Using DSH in the unnamed code, we calculate the band gap of SrBiAsO6 (P312) at several values of the biaxial strain in the (0001) plane until it reaches 4.3 eV, within 0.1 eV. All structures had been relaxed with HSE06 before the properties were calculated with a different method. Here the available settings are -2.4, -1.2, 0, +1.2 and +2.4 %, and results exist for no others.

At +1.2 %, the first run gives a value of 4.6 eV.

That lies above the target. To learn which way to move, we add a run at +2.4 %, which gives 4.3 eV. This is within the tolerance, so the search ends here after two runs.